This section looks for a substitution energy of 0.42 eV among 14 indium-doped crystals that contain tin, with a tolerance of 0.09 eV. Calculations use PBE in VASP and are done one by one.

The following table gives the distance to the site's neighbours of every candidate. The values come from earlier calculations.

| candidate | crystal structure | defect | mean distance to neighbours (Å) |
|---|---|---|---|
| AuSn2 | Pbca | In-doped, cell of 24 atoms | 2.8792 |
| AgSnSe2 | R-3m | In-doped, cell of 28 atoms | 2.8474 |
| Si5Sn | P2/m | In-doped, cell of 24 atoms | 2.6164 |
| Si2Ge3Sn | P3m1 | In-doped, cell of 24 atoms | 2.6088 |
| Si4Ge5Sn2C | Cm | In-doped, cell of 24 atoms | 2.2574 |
| HfNiSn | half-Heusler | In-doped, cell of 24 atoms | 2.6722 |
| Mg2SnO4 | Imma | In-doped, cell of 28 atoms | 2.1796 |
| HfSn3O8 | P2/m | In-doped, cell of 24 atoms | 2.1678 |
| SnSe2O6 | Pa-3 | In-doped, cell of 36 atoms | 2.1745 |
| BaSnO3 | cubic perovskite | In-doped, cell of 40 atoms | 2.1610 |
| HfSnO4 | Pmn2_1 | In-doped, cell of 24 atoms | 2.1737 |
| TiSnO4 | I-4m2 | In-doped, cell of 30 atoms | 2.1728 |
| Ba2TaSnO6 | P4/mmm | In-doped, cell of 40 atoms | 2.1767 |
| ZnCdSn2O6 | R3 | In-doped, cell of 40 atoms | 2.2024 |

For indium-doped crystals that contain tin, a larger distance to the site's neighbours mostly goes with a lower substitution energy. The choice of candidate follows this.

A first calculation on In-doped SnSe2O6 gives 1.87 eV. To bring the value down, a crystal with a larger distance to the site's neighbours is chosen. This is In-doped Si2Ge3Sn (2.6088 Å), which gives 0.34 eV. That is within the tolerance, so this crystal is the one sought. The search took two runs.